### Finding the strain along [001] under uniaxial stress that gives SrCuO2 (P4/mmm) a set uniaxial stress

Target: a uniaxial stress of -2.648 GPa for SrCuO2 (P4/mmm), within 0.300 GPa. Calculations with HSE06 in the unnamed code search over strain along [001] under uniaxial stress. Runs can be made at -1.5, -0.75, +0.75 and +1.5 % and at no other settings.

Starting at +1.5 % gives 2.481 GPa. Because more stretching needs more tensile stress, a value that is too high points to -0.75 %. That setting gives -1.283 GPa. A straight line through the last two runs reaches the target at about -1.57 %. The nearest available setting, -1.5 %, gives -2.595 GPa. That is close enough to -2.648 GPa, within tolerance, so no further run is made.

The table below lists each run in the order it was made.

\begin{tabular}{lr}
\hline
strain (\%) & uniaxial stress (GPa) \\
\hline
1.5 & 2.481 \\
-0.75 & -1.283 \\
-1.5 & -2.595 \\
\hline
\end{tabular}